Problem: at which biaxial strain in the (0001) plane does the mean nearest-neighbour distance of NbP (WC type) reach 2.561 Å, within 0.001 Å? We answer this with calculations using PBE in CP2K 2026.2. The calculations are limited to the settings 0, +0.5, +1 and +1.5 %.

A first calculation at +1 % yields 2.558 Å. The value so far is too low. We know that stretching a crystal usually moves its atoms apart. This tells us which side to search. The next setting is +1.5 %, and it gives 2.561 Å. The result agrees with the target 2.561 Å within the tolerance. We stop after two runs.